# Among crystals of space group P4mm that contain oxygen, a crystal with the wanted minimum direct gap

Which of 12 crystals of space group P4mm that contain oxygen has a minimum direct gap of 2.018 eV, within 0.050 eV? The minimum direct gap is calculated with LDA in Quantum ESPRESSO, one candidate at a time. All structures used here had first been relaxed with PBE+D3(BJ). For every candidate, the mean atomic mass is known in advance. The values are as follows.

| candidate | mean atomic mass (u) |
|---|---|
| MgZrO3 | 32.7 |
| BaZrI2O2 | 85.7 |
| MgGeO3 | 29.0 |
| MgSnO2 | 43.8 |
| CdPbO2 | 87.9 |
| MgTiO3 | 24.0 |
| MgSnO3 | 38.2 |
| CaZrI2O2 | 69.5 |
| ZrPbI2O2 | 97.4 |
| SrZrI2O2 | 77.4 |
| CdPb3O4 | 99.8 |
| ZnSnO2 | 54.0 |

Since earlier results for crystals of space group P4mm that contain oxygen show that those with a higher mean atomic mass mostly have a smaller minimum direct gap, the mean atomic mass of each candidate offered a guide to where its minimum direct gap would lie.

For the first candidate, CdPb3O4, the calculated minimum direct gap is 1.526 eV.

The result is too low. Turning to a lower mean atomic mass, the next candidate is SrZrI2O2 (77.4 u), which gives 2.030 eV.

The crystal therefore meets the condition, and no further candidates need to be checked.